Among 8 crystals of space group F-43m that contain oxygen, one with a minimum direct gap of 3.868 eV, within 0.030 eV, is sought. Candidates are calculated one at a time with LAK in VASP 6.6.1. These calculations use structures previously relaxed with r2SCAN. Each candidate comes with a known mean atomic mass, listed below.

```
candidate   mean atomic mass (u)
NaLaHfSnO6                    56
LaZrAlPbO6                    56
LaAlSnPbO6                    59
NaLaZrHfO6                    53
NaLaHfPbO6                    64
LaHfAlPbO6                    65
LaTiAlPbO6                    52
NaLaHfTiO6                    48
```

In earlier results for crystals of space group F-43m that contain oxygen, mean atomic mass and minimum direct gap mostly rise together, a higher mean atomic mass coming with a larger minimum direct gap. The next candidate is chosen accordingly. The search starts with NaLaZrHfO6: 3.491 eV. Too low. Moving to a higher mean atomic mass, the next candidate is LaAlSnPbO6 (59 u), which yields 4.245 eV. This is more than the target, which points toward a lower mean atomic mass. NaLaHfSnO6, with 56 u, gives 3.865 eV. This is the crystal that was looked for, and the search ends.